### Finding the strain along [0001] under uniaxial stress that gives CrWMo2N4 (P3m1) a chosen density

The aim is to find the strain along [0001] under uniaxial stress giving CrWMo2N4 (P3m1) a density of 10.589 g/cm³, accurate to 0.010 g/cm³. Each run is a PET-OMat-S calculation in UPET. We can run calculations at -4.5, -3, -1.5 and 0 % and at no other settings.

The first run, at -1.5 %, gives 10.448 g/cm³.
As stretching a crystal usually lowers its density, and the result so far is too low, -3 % is tried next. It yields 10.521 g/cm³.
From a straight line through the last two runs, the target should lie near -4.4 %. A run at -4.5 %, the nearest setting on offer, gives 10.583 g/cm³.
This meets the target of 10.589 g/cm³ within the tolerance, so no further runs are needed.

Summary of runs, earliest first:

```
strain (%),density (g/cm³)
-1.5,10.448
-3,10.521
-4.5,10.583
```